## Finding the right biaxial strain in the (001) plane for a chosen density in TiNiSi2 (P4/mmm)

We look for the biaxial strain in the (001) plane that gives TiNiSi2 (P4/mmm) a density of 5.28 g/cm³, within 0.02 g/cm³. Each run is an r2SCAN calculation in VASP 6.6.1. Runs were possible at a fixed set of settings only. These were -3, -1.5, 0, +1.5 and +3 %.

A first calculation at 0 % gives 5.38 g/cm³. The current value is too high. Here the physics helps, since stretching a crystal usually lowers its density. The next setting is therefore +1.5 %. It gives 5.29 g/cm³. The target is reached, and the search ends after two runs.